# Required biaxial strain in the (010) plane for a given density of HfGeO4 (Cmmm)

This memo records a search for the biaxial strain in the (010) plane at which HfGeO4 (Cmmm) reaches a density of 8.092 g/cm³, give or take 0.020 g/cm³. All runs use MACE-MPA-0 in MACE. The settings open to me are -2.4, -1.6, -0.8 and 0 %. Nothing in between can be run.

My first setting was 0 %, which gives 7.790 g/cm³.

Status: the value is too low. From physics, stretching a crystal usually lowers its density. I therefore ran −0.8 % next, which returned 7.902 g/cm³.

From the last two runs, a linear estimate points to about −2.16 %, so I chose −2.4 % as the nearest available setting. It gives 8.135 g/cm³.

The results at −2.4 % and −0.8 % lie on either side of the target, so the next setting is −1.6 %. It yields 8.017 g/cm³.

No setting meets the target. The target of 8.092 g/cm³ lies between the results for −2.4 % and −1.6 %, which are neighbours, but neither is within tolerance. The closest is −2.4 % with 8.135 g/cm³. A straight line between the two results reaches 8.092 g/cm³ at about −2.11 %.

I list the runs here in the sequence in which I carried them out.

```
strain (%),density (g/cm³)
0,7.790
-0.8,7.902
-2.4,8.135
-1.6,8.017
```